**Searching crystals that contain bismuth for a target effective electron mass**

This search covers 8 crystals that contain bismuth. The goal is an effective electron mass of 0.202 mₑ, within 0.008 mₑ. Each candidate is calculated in turn with r2SCAN+D3(BJ) in VASP 6.6.1.

Previously calculated values of the band gap are shown below. Each row is one candidate.

```
candidate           band gap (eV)
Bi4Sb4TeSe5S6 (Pm)           0.35
BiSb5Te3Se4S2 (P1)           0.73
Bi4Te3SeS2 (Cm)              0.54
Bi4Te3S3 (R3m)               0.55
BiTeI (P3m1)                 1.50
BiSbTe3 (P2/m)               0.47
In5BiSe9 (Cm)                1.04
Bi5SbTe2S7 (Cm)              0.67
```

Candidates are chosen with one trend in mind. In earlier results for crystals that contain bismuth, those with a larger band gap mostly show a larger effective electron mass.

1. The search starts with In5BiSe9. The result is 0.396 mₑ.
2. The result is above the target. The next candidate should have a smaller band gap. That is Bi4Sb4TeSe5S6, at 0.35 eV, which gives 0.204 mₑ.

The search is complete after two runs. This crystal meets the target.